Here we search 9 crystals of space group Pmn2_1 for a volume per atom of 14.27 Å³. The tolerance is 0.20 Å³. We calculate one candidate after the other with PBE in GPAW. Each candidate comes with a known mean atomic mass, listed here:

| candidate | mean atomic mass (u) |
|---|---|
| NiRuGe2 | 76.26 |
| Ga6BiSbAs4 | 87.40 |
| CoAuGe2 | 100.29 |
| HfNiSi2 | 73.34 |
| ScVSi2 | 38.02 |
| TiGeO4 | 30.75 |
| HfTiGe2 | 92.90 |
| CoPtSi2 | 77.55 |
| TiNbO4 | 34.13 |

We can lean on earlier results for crystals of space group Pmn2_1. In those, crystals with a higher mean atomic mass mostly had a larger volume per atom. The choice follows this trend. First candidate: HfTiGe2. Its volume per atom is 17.40 Å³. This is too high, so we go to a crystal with a lower mean atomic mass. That is HfNiSi2, with 73.34 u. Its result is 14.29 Å³. The search is over after two runs: this crystal is the one we were looking for.